### ZnSiN2 (P3m1): tuning the band gap through the biaxial strain in the (0001) plane

The task is to find the biaxial strain in the (0001) plane that brings the band gap of ZnSiN2 (P3m1) to 0.873 eV, within 0.020 eV. Each run is a calculation with r2SCAN in Quantum ESPRESSO. Before these calculations, all structures were relaxed with PBEsol. Only the settings 0, +1.2, +2.4 and +3.6 % can be computed. Values between them are not available.

The first setting is 0 %. It gives 1.000 eV. The value from the first run is too high. That run used the outermost setting, so nothing lies further in that direction. We therefore turn to +1.2 %, and obtain 0.882 eV. The target of 0.873 eV is thus met. The search required two runs.